Crystals of space group I-4m2: screening by band gap

This entry searches 16 crystals of space group I-4m2 for a band gap of 1.339 eV within 0.100 eV. Each candidate is calculated in turn with r2SCAN in GPAW. The geometries were relaxed with PBEsol prior to these calculations.

The mean atomic mass is already known for each candidate:

| candidate | mean atomic mass (u) |
|---|---|
| LaAlS3 | 52 |
| Al2GaSb2As | 74 |
| AlGa2As2P | 58 |
| Cd3Te2S | 104 |
| LaNbSi2O8 | 35 |
| Al2GaSbAs2 | 66 |
| GaSb | 96 |
| TaAlGa2 | 87 |
| Al2GaAsP2 | 43 |
| CdTe | 120 |
| Ga2InP3 | 58 |
| AlGa2AsP2 | 51 |
| Si5Ge | 36 |
| YTaSi2O8 | 38 |
| Al3SbAs2 | 59 |
| Al2InAs2P | 58 |

Earlier results for crystals of space group I-4m2 show that those with a higher mean atomic mass mostly have a smaller band gap. This trend guides the choice of candidates, and it applies only to crystals of space group I-4m2.

1. Starting with AlGa2AsP2, the calculated band gap is 1.783 eV.
2. The result exceeds the target. Next is Al3SbAs2, whose mean atomic mass is higher at 59 u, and it gives 1.510 eV.
3. The last two results, joined by a straight line, point to a mean atomic mass of about 64 u. Of the remaining crystals, Al2GaSbAs2 (66 u) is nearest, with 1.371 eV.

This crystal is the one that was looked for. No further candidates are checked.